### Finding the strain along [0001] under uniaxial stress that gives TaN (WC type) a target minimum optical phonon frequency

The question here is at which strain along [0001] under uniaxial stress the minimum optical phonon frequency of TaN (WC type) reaches 502.0 cm⁻¹, within 2.0 cm⁻¹, and we answer it with PBE calculations in the unnamed code. Only the settings 0, +1.2, +2.4 and +3.6 % are available for runs, so the search is limited to these.

The first run, at 0 %, gives 511.5 cm⁻¹. The first run used the setting at the very end of the range, and its result came out too high. That leaves only the settings on one side of it, so the next run used +2.4 %, which gave 488.6 cm⁻¹. Drawing a straight line through the last two results puts the target near +1.0 %, so we run at +1.2 %, the closest setting available, and get 501.0 cm⁻¹. That is close enough to the target of 502.0 cm⁻¹, and no further runs are needed.

For reference, all of these runs are collected here in the order in which they were made.

| strain (%) | min. optical phonon at Γ (cm⁻¹) |
|---|---|
| 0 | 511.5 |
| 2.4 | 488.6 |
| 1.2 | 501.0 |